## Finding a crystal with a set density of states near the Fermi level among crystals that contain arsenic

The task was to find, among 11 crystals that contain arsenic, one whose density of states near the Fermi level was 0.715 states/eV per atom within 0.020 states/eV per atom. Candidates were calculated one at a time with LDA in CP2K. All structures had first been relaxed with r2SCAN. Each candidate's mean atomic mass, known beforehand, is listed here.

\begin{tabular}{lr}
\hline
candidate & mean atomic mass (u) \\
\hline
CsAsTe2 (P4/mbm) & 115.76 \\
KAsTe2 (P4/mbm) & 92.30 \\
Ga2In2AsN3 (P3m1) & 60.75 \\
Mg3Cu3As4 (P-43m) & 56.32 \\
Al2AsN (Cm) & 35.72 \\
Y4ScAs5 (I4/m) & 77.52 \\
GaAs (NiAs type) & 72.32 \\
NaAsTe2 (P4/mbm) & 88.28 \\
In2AsN (R3m) & 79.64 \\
InBSbAs (Pmm2) & 80.58 \\
RbAsTe2 (P4/mbm) & 103.90 \\
\hline
\end{tabular}

The choice was guided by earlier results for crystals that contain arsenic: a higher mean atomic mass mostly went with a higher density of states near the Fermi level.

1. First, GaAs was calculated and gave 0.433 states/eV per atom.
2. Since the result was too low, we chose KAsTe2, with a higher mean atomic mass of 92.30 u. It gave 0.685 states/eV per atom.
3. The value fell short of the target, so we moved to a higher mean atomic mass and took RbAsTe2 (103.90 u), which gave 0.692 states/eV per atom.
4. To bring the value up, we picked CsAsTe2, with a higher mean atomic mass of 115.76 u, and obtained 0.707 states/eV per atom.

This was the crystal the search had been looking for, found after four runs.